Our question is which of 11 crystals of space group P4mm that contain oxygen has a band gap of 1.720 eV, allowing a tolerance of 0.060 eV. We calculate the band gap with AM05 in Quantum ESPRESSO, one candidate after another. The structures used here were not relaxed with the same method but had been relaxed beforehand with PBEsol. To guide the search, we use the mean atomic mass, which is already known for every candidate and is listed in the following table.

```
candidate   mean atomic mass (u)
ZrNbPb2O6                  69.45
ZrTiPb2O6                  64.95
Ba2ZrTiO6                  50.97
Sr2ZrTiO6                  41.03
TaNbP2O10                  35.41
PbZrO3                     69.28
HfPbO3                     86.74
SnPbO3                     74.78
BaSrTi2O6                  41.67
PbTiO3                     60.61
Ba3ZrTi2O9                 49.53
```

For crystals of space group P4mm that contain oxygen, earlier results suggest that a higher mean atomic mass usually goes together with a smaller band gap. This gives us a useful hint about which candidate to try next.

To get started, we calculate TaNbP2O10 and obtain 3.244 eV. The result is too high. Following our rule, we turn to ZrTiPb2O6, which has a higher mean atomic mass of 64.95 u, and obtain 1.732 eV. With this result we have found the crystal we were after, and no further calculations are needed. In total, the search for 1.720 eV took two runs.